Finding the strain along [0001] under uniaxial stress at which W4MoN5 (P-6m2) reaches a given volume per atom

Our task is to locate the strain along [0001] under uniaxial stress that brings the volume per atom of W4MoN5 (P-6m2) to 10.231 Å³, within 0.004 Å³, by means of r2SCAN calculations in VASP. Calculations are available only at the following settings: -1, -0.5, 0, +0.5 and +1 %.

The first run, at +0.5 %, gives 10.255 Å³. We know from physics that stretching a crystal usually gives it more volume. With the present value too high, the appropriate next setting is -0.5 %, and the calculation there gives 10.215 Å³. A straight line through the last two runs reaches the target at about -0.10 %. The nearest available setting is 0 %, which gives 10.234 Å³. This value is close enough to 10.231 Å³, and the search is complete after three runs.